### Crystals with the rock-salt structure: selection by effective electron mass

To identify which of 9 crystals with the rock-salt structure had an effective electron mass of 0.34 mₑ within 0.01 mₑ, the candidates were calculated individually with WC in ABINIT.

The table below gives the band gap of every candidate, as known from previous calculations.

| candidate | band gap (eV) |
|---|---|
| LiCl | 6.29 |
| NaCl | 4.98 |
| TlCl | 2.11 |
| KBr | 4.36 |
| MgO | 4.61 |
| NaBr | 4.04 |
| RbBr | 4.26 |
| CsF | 5.42 |
| InCl | 1.03 |

Earlier results for crystals with the rock-salt structure showed that those with a larger band gap mostly had a larger effective electron mass, and this guided the choice of candidates.

The first candidate was LiCl, whose effective electron mass came out as 0.46 mₑ. To lower the result, a candidate with a smaller band gap was selected, namely NaBr (4.04 eV). It gave 0.31 mₑ. A straight line through the last two results put the target at a band gap of about 4.49 eV. Of the candidates left, MgO came nearest, at 4.61 eV, and it gave 0.34 mₑ. The crystal was therefore the one sought, and the search concluded.